Calculations in GPAW 26.7.0 with PBE give the electron affinity of one candidate at a time. The search covers 13 films with (001) faces. The target is 4.29 eV, within 0.09 eV.

Below is the band gap of each candidate, taken from earlier calculations.

```
candidate        crystal structure                   film  band gap (eV)
AlGaS3(001)                   C2/m                 13.8 Å           1.39
YVO4(001)                   I4_1/a                  5.7 Å           3.06
Si2GeN4(001)                P2_1/m                 13.6 Å           1.46
Na3AsS4(001)               P-42_1c                  7.2 Å           2.17
HfSnO4(001)                   P2/c                  7.9 Å           2.15
V4GaS8(001)                  F-43m                  4.9 Å           0.15
Ag2Se(001)              P2_12_12_1                  3.8 Å           0.54
Mg3Si3S2O7(001)                  –  7 Å, S at the surface           1.74
CdSnO3(001)                   C2/m                 14.4 Å           0.92
ScN(001)                 rock salt                  6.8 Å           0.19
Ag2SO4(001)                   Fddd                  9.2 Å           1.48
NaCl(001)                rock salt                 11.2 Å           5.00
HfO2(001)                   P2_1/c                  5.2 Å           4.31
```

For films with (001) faces, earlier results help. When the band gap is larger, the electron affinity is mostly smaller. The choice follows this trend. Candidate one is AlGaS3(001). Its calculated electron affinity is 5.10 eV. Above target, so the search turns to a larger band gap. Na3AsS4(001) has 2.17 eV and gives 4.06 eV. A straight line through the last two results puts the target at a band gap of about 2.00 eV. Of those left, HfSnO4(001) comes nearest, at 2.15 eV. It gives 3.80 eV. The result for HfSnO4(001) moved away from the target. The rule of thumb failed here. Band gap is not all that counts. The search goes on. Since the result falls short of the target, the next candidate is Ag2SO4(001), with a smaller band gap of 1.48 eV. Its result is 4.90 eV. By a straight line through the last two points, the target needs a band gap near 1.85 eV. Mg3Si3S2O7(001) is closest, at 1.74 eV, and gives 4.26 eV. It meets the tolerance. This crystal is the answer, found after five runs.